The aim is to find the pressure at which the density of Co4NiGe (P-6m2) equals 9.03 g/cm³ to within 0.02 g/cm³. I use PET-OMat-S calculations carried out with UPET. Calculations were feasible at 0, 2.5, 5 and 7.5 GPa and at no other setting.

The initial run at 0 GPa gives a value of 8.90 g/cm³. At this point my result was too low. It is known that pressure raises the density, so the next setting I chose was 5 GPa, and it yielded 9.15 g/cm³. A straight line through the last two runs reaches the target at about 2.6 GPa. The nearest available setting is 2.5 GPa, which gives 9.03 g/cm³. This matches the target of 9.03 g/cm³ within the tolerance, so I stopped the search after three runs.